Picking one of the crystals of four elements by its bulk modulus

Among 14 crystals of four elements, one with a bulk modulus of 155.1 GPa is wanted. Results within 7.0 GPa count as a match. The bulk modulus comes from SevenNet-0+D3(BJ) calculations in SevenNet 0.13.0, done for one candidate after another.

The table below lists the volume per atom of each candidate. These values come from earlier calculations.

| candidate | structure | volume per atom (Å³) |
|---|---|---|
| BaTaNO2 | P4mm | 14.1 |
| GeSn3Se7S | Pm | 24.4 |
| ZnAlAsSe | R3m | 22.6 |
| YScAlN3 | P3m1 | 11.3 |
| KLiBi2O6 | R3 | 13.9 |
| SrCaHf2O6 | P4/mmm | 13.8 |
| AlGaIn2Se6 | P-6m2 | 24.5 |
| Zn5HgSe2S4 | Cm | 21.5 |
| SiGeSn2O8 | Pmmm | 10.6 |
| Mg2HgSeS2 | Imm2 | 24.6 |
| Ba2TaAlO6 | P4/mmm | 13.0 |
| Sc2ZnSiO6 | P2_1/c | 9.8 |
| Ga3AsP2O12 | C2 | 13.3 |
| Sr4ZrTi3O12 | Im-3m | 12.6 |

We use a trend to guide the search. For crystals of four elements, earlier results link a larger volume per atom to a lower bulk modulus in most cases.

The first candidate is Mg2HgSeS2. Its bulk modulus comes out as 51.8 GPa. This is too low. The next choice is BaTaNO2, which has a smaller volume per atom of 14.1 Å³. Its result is 151.8 GPa. The result lies within the tolerance. This crystal is the answer, found after two runs.